The share of Ge replaced by Si at which ZrFe6Ge6 (P6/mmm) reaches a target maximum atomic spin moment

Runs with PBEsol in GPAW are used to determine the share of Ge replaced by Si at which ZrFe6Ge6 (P6/mmm) has a maximum atomic spin moment of 1.317 μB, within 0.008 μB. Runs can be carried out at 0, 16.7, 50, 83.3 and 100 %, and nowhere in between.

A first run at 100 % yields 1.202 μB. With the first result too low at an end of the range, only one side of the settings was left to try. Setting 83.3 % came next and yielded 1.236 μB.

A straight line through the last two runs reaches the target at about 44 %. The nearest available setting is 50 %, which gives 1.314 μB. That is close enough to the target of 1.317 μB, and the search stops after three runs.